Which share of Si replaced by Ge brings the transverse speed of sound of Si (diamond) to 2.28 km/s, within 0.20 km/s? Calculations with SevenNet-0, done in SevenNet, settle this. Calculations can be done at 0, 25, 50, 87.5 and 100 % and at no other setting.

Start at 0 %. The run gives 4.73 km/s.

The first run used a setting at one end of the range. Its value was too high. Only settings on one side remain. The next run uses 50 %. It gives 2.87 km/s.

Not far enough yet. Going further, to 100 %, gives 1.51 km/s.

A straight line through the last two runs reaches the target at about 72 %. The nearest available setting is 87.5 %. It gives 1.93 km/s.

Between 50 % and 87.5 % there is no further setting. The target 2.28 km/s lies between their results. Neither is within the tolerance. We report 87.5 % as the closest, with 1.93 km/s. A straight line through the two results gives about 74 %.